**Adjusting the pressure to set the minimum direct gap of LuPO4 (I4_1/amd)**

The question was at which pressure the minimum direct gap of LuPO4 (I4_1/amd) would reach 6.22 eV, within 0.03 eV. Calculations with PBEsol in VASP were used to answer it. No settings other than 0, 3, 6 and 12 GPa could be used for the runs.

At 0 GPa, the first calculation yielded 5.93 eV. The opening run sat at the limit of the available settings and fell short of the target. With every remaining setting lying on one side, 6 GPa followed and gave 6.21 eV. This lay within the tolerance of the target, and the search ended there after two runs.